We calculate the ionisation energy of 10 films that contain tellurium one after the other with PBEsol in the unnamed code, until a value lies within 0.030 eV of 4.759 eV. Earlier calculations give the mean nearest-neighbour distance of each candidate, listed below.

```
candidate         crystal structure    film  mean nearest-neighbour distance (Å)
Zn4CdTe4Se(100)                Imm2   6.4 Å                               2.5351
Sc2GeTe3Se(010)                Imm2  11.6 Å                               2.6986
Pb3TeSeS(11-20)                P3m1   8.7 Å                               2.8217
ZnTe(110)               zinc blende  17.3 Å                               2.6014
PbTe(001)                 rock salt   9.7 Å                               3.1325
Sc2TeS2(010)                   Immm   5.1 Å                               2.5195
Ge3SnTe2Se2(010)                 Cm  10.3 Å                               2.6338
MgHgTe2(110)                  I-42d   6.8 Å                               2.7530
Cd4HgTe4Se(100)                Imm2   4.5 Å                               2.6778
ZnInAsTe(11-20)                 R3m   4.3 Å                               2.4877
```

The search draws on a trend seen earlier for films that contain tellurium: a larger mean nearest-neighbour distance mostly comes with a lower ionisation energy.

We start with MgHgTe2(110): 5.308 eV. Above target, so the search moves to PbTe(001), with a larger mean nearest-neighbour distance (3.1325 Å), and obtains 4.550 eV. Too low. Next is Pb3TeSeS(11-20), whose mean nearest-neighbour distance is smaller at 2.8217 Å. Result: 4.760 eV. This value matches the target of 4.759 eV within the tolerance, so the search ends with this crystal.